Which of 14 crystals that contain magnesium has a band gap of 1.499 eV, within 0.100 eV? The band gap is calculated for one candidate at a time, with HSE06@PBE in GPAW. The geometries were taken from an earlier relaxation with r2SCAN. The candidates are listed below together with their known mean atomic mass.

| candidate | structure | mean atomic mass (u) |
|---|---|---|
| Mg2CdO3 | R3 | 35 |
| Mg2SiGeN4 | P2_1 | 26 |
| Mg2TeSe | R3m | 64 |
| MgZnIn4O8 | F-43m | 48 |
| MgCd5SeS5 | Cm | 69 |
| MgCdHgTe3 | Imm2 | 120 |
| Mg2CdGeO4 | Cm | 37 |
| Mg2ZnCd3Te2Se4 | Cm | 85 |
| MgCdSi2As4 | I-4 | 62 |
| Ba2MgSO6 | Fm-3m | 43 |
| BaMgC2O6 | R-3m | 28 |
| CsKMgSe2 | P-4m2 | 71 |
| Mg3CdSe4 | Cm | 63 |
| La2MgO4 | I4/mmm | 52 |

For crystals that contain magnesium, earlier results indicate that the band gap mostly falls as the mean atomic mass rises. Candidates were therefore chosen on this basis.

The calculation for the first candidate, Mg3CdSe4, yields 2.832 eV. The last value lies above the target. Moving to a higher mean atomic mass, Mg2ZnCd3Te2Se4 (85 u) is calculated, and 1.556 eV is obtained. The target of 1.499 eV is matched within the tolerance by this crystal, and the search was closed after two runs.